Calculations at the PET-MAD-S 1.6+D3(BJ) level in UPET were used to locate the strain along [1-100] under uniaxial stress at which ScAl2BiO6 (R3) attains a volume per atom of 10.18 Å³, to within 0.01 Å³. Runs can be carried out only at -1.6, -0.8, 0, +0.8 and +1.6 %, with no intermediate settings.

At 0 %, the initial run returns 10.25 Å³. So far the value is too high. It is known that stretching a crystal usually gives it more volume, and the search therefore continues with -0.8 %, for which we obtain 10.21 Å³. From a straight line through the last two points, the target should lie at roughly -1.40 %. The run at -1.6 %, the nearest setting available, yields 10.18 Å³. With this result inside the tolerance, the search stops, having taken three runs in total.